# Maximum zone-centre phonon frequency without LO shift among crystals of space group P6_3/m

Exercise: which of 11 crystals of space group P6_3/m has a maximum zone-centre phonon frequency without LO shift of 773 cm⁻¹, within 30 cm⁻¹? The maximum zone-centre phonon frequency without LO shift is calculated one candidate at a time with PBEsol in the unnamed plane-wave code. The table lists the mean nearest-neighbour distance of every candidate, taken from earlier calculations.

| candidate | mean nearest-neighbour distance (Å) |
|---|---|
| Si3As3N | 2.0150 |
| Ba4Ta2O9 | 2.1437 |
| Sn3P4 | 2.5161 |
| Si3P4 | 2.2420 |
| Ge3N4 | 1.8370 |
| Si3As4 | 2.3767 |
| Si3N4 | 1.7360 |
| AcBr3 | 3.1623 |
| AcCl3 | 2.9997 |
| Ti4Al3 | 2.7010 |
| Sn3N4 | 2.0298 |

Earlier results for crystals of space group P6_3/m show that those with a larger mean nearest-neighbour distance mostly have a lower maximum zone-centre phonon frequency without LO shift. This guides the choice of the next candidate.

1. For AcBr3, the first candidate, the calculation gives 150 cm⁻¹.
2. This is too low, so a crystal with a smaller mean nearest-neighbour distance is tried next: Ba4Ta2O9, whose mean nearest-neighbour distance is 2.1437 Å. It gives 789 cm⁻¹.

This crystal is the one sought, and the search ends.